Adjusting strain along [111] under uniaxial stress to reach a chosen Fermi velocity in AlNi (CsCl type)

Goal: a Fermi velocity of 6.854 ×10⁵ m/s (within 0.002 ×10⁵ m/s) for AlNi (CsCl type), to be reached by adjusting the strain along [111] under uniaxial stress. All runs used PBE in FLEUR. We could run the calculations at -2, -1, 0, +1 and +2 %, and at no other settings.

The series began at 0 %, with a result of 6.871 ×10⁵ m/s.

Too high. With only one point the direction was not known, so a second run followed at +1 %, giving 6.854 ×10⁵ m/s. This result was close enough to the target of 6.854 ×10⁵ m/s, within the tolerance, and the search was finished.